This section asks what biaxial strain in the (0001) plane brings the volume per atom of ScAlO3 (R3c) to 9.388 Å³. A tolerance of 0.020 Å³ applies, and the calculations use LDA in Quantum ESPRESSO 7.5. Calculations are available only at -1.6, -0.8, 0, +0.8 and +1.6 %.

Starting at +1.6 %, the calculation returns 9.667 Å³. Because stretching a crystal usually gives it more volume, the search can respond to a value that is too high in a definite way. It continues with +0.8 %. That run gives 9.578 Å³. A linear estimate based on the two most recent runs gives about -0.91 %. The nearest setting available is -0.8 %, and the result there is 9.400 Å³. With this value the target is reached within the tolerance. The search is complete.